Selecting from crystals of three elements for a required minimum direct gap

The question here is which of 14 crystals of three elements has a minimum direct gap of 1.29 eV, within 0.20 eV. We calculate the minimum direct gap for one candidate at a time, using PBE+D3 in VASP 6.6.1. All structures used here were first relaxed with PBEsol.

Below are the candidates together with their known mean atomic mass.

| candidate | mean atomic mass (u) |
|---|---|
| Sr3NCl3 (Pm-3m) | 55 |
| SnPI (Cm) | 92 |
| CdSO4 (Pmn2_1) | 35 |
| AlIn2Sb3 (Imm2) | 104 |
| LiAlO2 (R-3m) | 16 |
| MgSiN2 (R3m) | 20 |
| Zn3CdS4 (Pm) | 55 |
| Ge2SiN4 (P2_1/m) | 33 |
| ZnSiN2 (R-3m) | 30 |
| MgZn3O4 (P3m1) | 36 |
| SiGeO4 (C2/m) | 27 |
| CaSb2O6 (P-31m) | 42 |
| AlGa5N6 (P3m1) | 38 |
| Al3Ga2Sb5 (C2) | 83 |

In crystals of three elements, as earlier results show, the minimum direct gap mostly decreases as the mean atomic mass becomes higher. This served as our guide in the search.

For ZnSiN2, the first candidate, the calculated minimum direct gap is 2.86 eV. To bring the value down, we take Sr3NCl3, which has a higher mean atomic mass (55 u). This gives 1.15 eV. That matches the target of 1.29 eV, and the search stops after two runs.